This protocol describes a search for the biaxial strain in the (001) plane at which the strain normal to the plane of SrSe (rock salt) equals -0.543 % within 0.100 %. All runs use PET-OMat-S in UPET 0.3.1. The runs can only be carried out at the following settings: -3, -1.5, +1.5 and +3 %.

The first run, at -3 %, gives 1.004 %. Known from physics: a crystal that is stretched in a plane usually gets thinner across it. With the current value too high, the search moves to -1.5 % and obtains 0.438 %.

A straight line through the two latest points gives about +1.1 %. We run the nearest available setting, +1.5 %, and get -0.473 %. The target is reached within the tolerance after three runs, and the search is complete.